The aim is to find the biaxial strain in the (001) plane that brings the volume per atom of Fe2OF3 (Cmcm) to 12.148 Å³, to within 0.010 Å³. Calculations use PBE in VASP. Only the settings -1, -0.5, 0, +0.5 and +1 % are available for runs.

The first run, at 0 %, gives 12.083 Å³. It is known that stretching a crystal usually gives it more volume. As the current value is too low, the search moves to +0.5 % and obtains 12.148 Å³. Since this falls within the tolerance, no further run is needed.